In this exercise, we look for the shear strain between [100] and [010] at which Ge3Sn2Te5 (C2/m) has a mean nearest-neighbour distance of 3.0039 Å, to within 0.0020 Å. The calculations use PBE in GPAW. In this exercise, calculations are limited to 0, +1.2, +2.4 and +3.6 %.

The calculation at 0 % comes out at 3.0239 Å. Our first run sat at the end of the range of settings, and its value came out too high. Only settings on one side remain, so we try +1.2 % next, which gives 3.0162 Å. A linear estimate based on the last two runs points to about +3.1 %. We take the nearest available setting, +3.6 %, which gives 2.9937 Å. The linear estimate from the last two runs is about +2.5 %. Of the available settings, +2.4 % is nearest. It gives 3.0051 Å. That is close enough to the target of 3.0039 Å, and we stop after four runs.